### BaPbO3 (Imma): solving for the biaxial strain in the (001) plane that yields a given volume per atom

We want to find the biaxial strain in the (001) plane at which BaPbO3 (Imma) has a volume per atom of 16.648 Å³, give or take 0.030 Å³. The runs use PET-OMat-S in UPET. The settings available for a run are 0, +0.8, +1.6 and +2.4 %, and nothing in between.

The first run, at +2.4 %, gives 17.016 Å³.

The result so far is too high. Since stretching a crystal usually gives it more volume, the next run moves to +1.6 %, which gives 16.842 Å³.

Drawing a straight line through the last two points puts the target near +0.71 %. We run at +0.8 %, the closest setting we can use, and get 16.666 Å³.

This is within the tolerance of the target, so the search stops here.